We wish to determine the pressure that brings the change in volume per atom of WMoO4 (Cm) to −2.872 %, to within 0.200 %. The calculations are made in CP2K with rev-vdW-DF2. It should be kept in mind that runs are possible at 1, 2, 3 and 4 GPa and at no other settings.

Our starting point is 4 GPa, which gives −4.864 %.
With the first run at an end of the range and its result too low, the remaining candidates lie on one side. 2 GPa is run next and gives −2.887 %.
This is within the tolerance of the target, so the search ends here after two runs.